## Search for a target band gap among crystals of space group I-4

The search covers 11 crystals of space group I-4, with the goal of a band gap of 4.22 eV to within 0.20 eV. Candidates are calculated one by one with HSE06@PBE as implemented in GPAW 26.7.0. All structures had first been relaxed using r2SCAN, and these calculations start from the relaxed geometries. The mean atomic mass of each candidate is already known and is listed in the table below.

| candidate | mean atomic mass (u) |
|---|---|
| GaInHgTe4 | 128 |
| LiLaZrHfO6 | 51 |
| In2HgTe4 | 134 |
| Na2SrSiS4 | 36 |
| AlNO4 | 17 |
| Al2CdTe4 | 97 |
| ZnGa2Te4 | 102 |
| WMoPb2O8 | 69 |
| ZrHfSiGeO8 | 42 |
| BeTeO4 | 33 |
| Hg2GeSe4 | 113 |

In earlier results for crystals of space group I-4, those with a higher mean atomic mass mostly had a smaller band gap. The search relies on this trend when choosing candidates.

The first candidate is Hg2GeSe4, whose band gap comes out as 1.17 eV. Since the result is below the target, a crystal with a lower mean atomic mass is chosen next. This is WMoPb2O8, whose mean atomic mass is 69 u, and its result is 4.18 eV. Since this result is within the tolerance of the target value, the search among the candidates is complete.